**Finding the biaxial strain in the (0001) plane that gives Sc2RuBiO6 (R3) a set density**

Using PBE in Quantum ESPRESSO 7.5, we searched for the biaxial strain in the (0001) plane giving a density of 6.41 g/cm³ for Sc2RuBiO6 (R3), to within 0.01 g/cm³. Runs were possible only at -1.5, -0.75, 0, +0.75 and +1.5 %.

The search began at 0 %, with a result of 6.44 g/cm³. +0.75 % came next and gave 6.41 g/cm³. It was chosen because the value had been too high and stretching a crystal usually lowers its density. This was within the tolerance, and the search ended after two runs.